## Which of the crystals that contain nitrogen has the required density

Which of 15 crystals that contain nitrogen has a density of 6.95 g/cm³, within 0.30 g/cm³? We calculated the density for one candidate at a time with PBE in the unnamed plane-wave code.

Each candidate's mean atomic mass, already known, is given below.

```
candidate           mean atomic mass (u)
LiTaBe2N3 (P4/mmm)                 35.42
TaMn2N3 (P6/mmm)                   55.47
Mg2Si3N3 (P-3m1)                   21.86
TaNiN2 (R-3m)                      66.91
ZnGe2N2 (P-6m2)                    47.73
ZnGeN3 (I4/mcm)                    36.01
HfTaN3 (Cc)                        80.29
AlN (P4/mmm)                       20.49
CrAl3N4 (P-43m)                    23.62
Si3N (Cu3Au type)                  24.57
Si3N2 (P-3m1)                      22.45
Ga3AsN2 (P3m1)                     52.02
Hf4N (P2/m)                       145.59
ScAuC2N2 (P-1)                     48.99
GaIn3SbN (P4/mmm)                  91.66
```

Going by earlier results for crystals that contain nitrogen, candidates with a higher mean atomic mass should mostly have a higher density, so the choice is made on that basis.

The first candidate is Hf4N, with a density of 12.96 g/cm³. Above the target, hence a lower mean atomic mass: HfTaN3, with 80.29 u, gives 10.23 g/cm³. The value is too high, so the next candidate, ZnGe2N2, has a lower mean atomic mass (47.73 u). It yields 5.66 g/cm³. The last two results, taken on a straight line, point to a mean atomic mass near 56.92 u. Next is TaMn2N3, closest at 55.47 u. It gives 7.09 g/cm³. This crystal matches the target of 6.95 g/cm³, and the search stops.